### Target volume per atom of Ge3N4 (Fd-3m): scan in share of Ge replaced by Si

Calculations with VASP at the PBE level are used to find the share of Ge replaced by Si at which Ge3N4 (Fd-3m) has a volume per atom of 9.88 Å³ ± 0.09 Å³. The permitted settings are 0, 16.7, 50, 83.3 and 100 %. No other values can be requested.

At 100 %, the first calculation yields 8.43 Å³. Result of the first run, at an extreme setting: too low. Settings on one side are therefore excluded, and 50 % is run next. It gives 9.32 Å³. A linear estimate based on the last two runs gives 19 %. The closest available setting is 16.7 %. It yields 9.93 Å³. This value meets the target within the tolerance, and the search is finished after three runs.